**Nb2SnO6 (P-3m1): setting the density by adjusting the pressure**

To find the pressure at which Nb2SnO6 (P-3m1) has a density of 6.536 g/cm³ (within 0.010 g/cm³), I did a series of r2SCAN runs with VASP. The set-up only allows runs at 0, 2, 4 and 6 GPa, so I can't check any intermediate values.

A first calculation at 0 GPa came out at 6.460 g/cm³. So far the value had come out too low. As pressure raises the density, the sensible next step was 4 GPa, and that run gave 6.621 g/cm³.

A straight line through the last two runs reaches the target at about 1.9 GPa. The nearest available setting is 2 GPa, which gave 6.541 g/cm³. That falls within the tolerance, so no further runs were needed.